Among 13 crystals of space group I-4 that contain selenium, we search for one with a band gap of 1.507 eV within 0.080 eV, calculating each candidate separately with LDA in GPAW. Earlier calculations give the following values of formation energy for the candidates.

| candidate | formation energy (eV/atom) |
|---|---|
| HfHg2Se4 | -0.51 |
| In2CdSe4 | -0.53 |
| LiAl2AgSe4 | -0.83 |
| Al2CdSe4 | -0.78 |
| GaCu2BSe4 | -0.29 |
| LiGa2AgSe4 | -0.65 |
| Hg2GeSe4 | -0.25 |
| AlCuHg2Se4 | -0.42 |
| AgAuHgSiSe4 | -0.16 |
| AlInCdSe4 | -0.66 |
| HgAl2Se4 | -0.69 |
| BPSe4 | -0.06 |
| LiIn2AgSe4 | -0.60 |

Since earlier results for crystals of space group I-4 that contain selenium show that a higher formation energy mostly comes with a smaller band gap, the formation energy serves as a guide. A first calculation on AlInCdSe4 returns 1.331 eV. As the value falls short of the target, the next candidate should have a lower formation energy. This is HgAl2Se4, at -0.69 eV/atom, which gives 1.497 eV. This is the crystal we were looking for, so the search ends.